We search for the thickness of a film with (001) faces that brings the net spin moment per atom of CoNi (Pmmn) to 1.249 μB. The tolerance is 0.006 μB. All runs use PBEsol in GPAW. The runs are limited to 4.3, 8.5, 12.8 and 17.1 Å.

We start at 4.3 Å. The result is 1.323 μB. The first run sat at the edge of the available settings. Its value came out too high. All remaining candidates lie on one side, and 12.8 Å is next. It yields 1.230 μB. The results at 4.3 Å and 12.8 Å bracket the target. So we try 8.5 Å, which lies between them. The result is 1.247 μB. The result lies within the tolerance. No further runs are needed.